### Which of the crystals that contain niobium has the maximum zone-centre phonon frequency without LO shift we want

Among 10 crystals that contain niobium, I searched for one with a maximum zone-centre phonon frequency without LO shift of 731.30 cm⁻¹, within 20.00 cm⁻¹. The calculations used PET-OMat-S in UPET, one candidate per run.

The bulk modulus of every candidate is already known from earlier calculations. I have listed them below.

| candidate | bulk modulus (GPa) |
|---|---|
| Nb2Co3Ru3 (P-4m2) | 227.8 |
| NbCr4MoC6 (P-6m2) | 332.6 |
| NbCo2Ag (Heusler) | 183.8 |
| TaNbAsP (Imm2) | 181.5 |
| NbMnB (P-62m) | 256.8 |
| Ta5NbN6 (Imm2) | 310.3 |
| NbCo6W (P-6m2) | 238.1 |
| TaNb3P4 (C2) | 188.9 |
| NbVCN (P3m1) | 290.3 |
| NbC (zinc blende) | 193.9 |

Earlier results tell us something about crystals that contain niobium. When the bulk modulus is higher, the maximum zone-centre phonon frequency without LO shift is mostly higher too. I relied on that.

1. The search began with TaNbAsP. That gives 366.53 cm⁻¹.
2. The value is too low. Next came NbVCN, with a higher bulk modulus of 290.3 GPa. That gives 693.82 cm⁻¹.
3. The last two results, on a straight line, reach the target at a bulk modulus near 302.8 GPa. Among the candidates left, Ta5NbN6 is nearest with 310.3 GPa. It comes out at 672.21 cm⁻¹.
4. With Ta5NbN6, the rule of thumb failed. Other factors besides bulk modulus matter here. Since the value falls short of the target, NbCr4MoC6 follows, with a higher bulk modulus of 332.6 GPa. It yields 727.14 cm⁻¹.

That matches the target of 731.30 cm⁻¹. The search ends with this crystal, after four runs.